# The ionisation energy of films with (110) faces and the choice of a candidate

Calculations with revPBE in SIESTA 5.4.2 are made for one candidate after another, to find which of 10 films with (110) faces has an ionisation energy of 4.41 eV within 0.10 eV. The structures used were those relaxed previously with PBE, a separate method. Values of band gap from prior calculations are available for all candidates:

```
candidate      crystal structure                     film  band gap (eV)
Ca3BN3(110)               P4/mmm                   12.6 Å           1.01
SiC(110)             zinc blende         13.9 Å, H-capped           1.73
TiSiO4(110)               I4_1md                    8.8 Å           2.26
Sc4InN5(110)              I4/mmm                    9.1 Å           0.91
KCl(110)                       –   11 Å, K at the surface           4.74
Pb2SeS(110)               P4/mmm                    6.1 Å           1.57
LaSO(110)                   Cmce                    8.2 Å           2.04
K3Ag2Cl5(110)                  –  11 Å, Ag at the surface           2.54
TaBiO4(110)             I4_1/amd                   10.6 Å           2.99
K3Na2Cl5(110)                  –  11 Å, Na at the surface           4.18
```

Previous calculations on films with (110) faces show a tendency for the ionisation energy to be higher when the band gap is larger, and this informs the selection.

1. First, TaBiO4(110) is calculated, giving 7.13 eV.
2. As the value is above the target, Sc4InN5(110) is tried next, having a smaller band gap (0.91 eV). It yields 3.52 eV.
3. From a straight line through the last two points, a band gap of about 1.42 eV is expected to meet the target. Pb2SeS(110) comes closest at 1.57 eV and gives 4.38 eV.

This lies within the tolerance of the target, and the crystal is the one looked for. The search ends after three runs.